The question here is at which pressure the band gap of SrAgOF (P4/nmm) reaches 0.47 eV, within 0.01 eV. We answer it with revPBE+D3 calculations in GPAW. The crystal structures used here had been relaxed beforehand with PBE. We were able to run the calculations at 0, 2, 4 and 8 GPa, and at no other settings.

A first calculation at 4 GPa gives a value of 0.50 eV.

That result is too high. To see which direction lowers it, a second run is made at 0 GPa, giving 0.43 eV.

Drawing a straight line through the two most recent points gives roughly 2.3 GPa for the target. The closest setting we can use is 2 GPa, and it yields 0.47 eV.

This lies within the tolerance, which completes the search.